One candidate at a time, PBE calculations in VASP are used to find which of 8 crystals of space group Cm reaches a band gap of 0.5 eV, to within 0.1 eV. Geometries: relaxed earlier with PBEsol. The mean atomic mass, already known, is listed for each candidate:

\begin{tabular}{lr}
\hline
candidate & mean atomic mass (u) \\
\hline
Ga3InSb2AsP & 84.2 \\
Sc2In2BN5 & 40.0 \\
Ge3Sn3Te3Se2S & 95.6 \\
TaNb3Sb2As2 & 106.6 \\
Y2Sc3InN6 & 42.6 \\
TaNbN & 96.0 \\
Si3Sn2 & 64.3 \\
Hg5Se2S3 & 125.7 \\
\hline
\end{tabular}

For crystals of space group Cm, a higher mean atomic mass has mostly been found together with a smaller band gap in earlier results. The next candidate was selected on this basis. First run, Ge3Sn3Te3Se2S: band gap 0.2 eV. Since the result is too low, Si3Sn2 follows, its mean atomic mass being lower at 64.3 u. It gives 0.3 eV. Too low. Next is Y2Sc3InN6, whose mean atomic mass is lower (42.6 u). Result: 0.7 eV. End of search, target 0.5 eV. The mean atomic mass of the wanted crystal is placed between 42.6 u and 64.3 u by the results so far and by the guiding rule. None of the remaining candidates has a mean atomic mass in this interval. Of the crystals computed, Y2Sc3InN6 came closest, with 0.7 eV.